Using the unnamed code and PBEsol, we search for the biaxial strain in the (100) plane at which Si3GeSeN4O (P1) reaches a density of 4.015 g/cm³ within 0.007 g/cm³. Calculations are available only at the following settings: -1.5, -0.75, 0 and +0.75 %.

A first calculation at 0 % returns 3.916 g/cm³. So far the result is too low. We know that stretching a crystal usually lowers its density. Following that, the next run uses -0.75 % and yields 3.965 g/cm³. A straight line through the last two runs reaches the target at about -1.52 %. The nearest available setting is -1.5 %, which gives 4.015 g/cm³. This is within the tolerance, so the search ends.